The target is a minimum direct gap of 2.870 eV for GaAlN2 (R-3m), with a tolerance of 0.020 eV. The setting to be varied is the pressure. All runs use PBE in FLEUR. Before these calculations, all structures were relaxed with PBEsol. Calculations are available only at the following settings: 0, 3, 6 and 12 GPa.

At 3 GPa, the starting point, the value is 2.965 eV. The value is above the target. The direction to move is not yet known, so we try 12 GPa. The result is 3.243 eV. A linear estimate from the last two results points to about −0.1 GPa. We take the closest setting, 0 GPa, and obtain 2.865 eV. That value falls within the tolerance, and the search stops here.